Among 13 crystals that contain lead, a crystal with a formation energy of −1.46 eV/atom is sought, within a tolerance of 0.06 eV/atom. Each candidate is calculated in turn, with PET-OMat-S in UPET. The candidates and their mean nearest-neighbour distance, as obtained in earlier calculations, are as follows.

| candidate | mean nearest-neighbour distance (Å) |
|---|---|
| YScPb (I4/mmm) | 3.145 |
| Al13Co2Pb (Amm2) | 2.639 |
| Si3Pb5C4 (Pm) | 2.087 |
| HgPb3Se4 (R-3m) | 3.039 |
| SnPbTeSe (R3m) | 3.094 |
| Cs2MgPbBr6 (P4/mmm) | 3.013 |
| CsPbBr3 (Pnma) | 3.175 |
| CdPb3Se4 (R-3m) | 3.025 |
| Sn4PbSe5 (I4/mmm) | 3.008 |
| Pb6Te3Se2S (C2/m) | 3.118 |
| Mg3SnPb2Se3S3 (Cm) | 2.769 |
| Sn2PbSe3 (P-3m1) | 3.042 |
| ZnPbSbP (Pmm2) | 2.560 |

The choice is guided by a trend seen in earlier results for crystals that contain lead: where the mean nearest-neighbour distance is larger, the formation energy is mostly lower.

First, YScPb was calculated, giving −0.48 eV/atom. The result exceeds the target. The next candidate is therefore CsPbBr3, whose mean nearest-neighbour distance is larger at 3.175 Å. Its result was −1.46 eV/atom. The result matches the target of −1.46 eV/atom, so this is the crystal that was looked for. The search took two runs.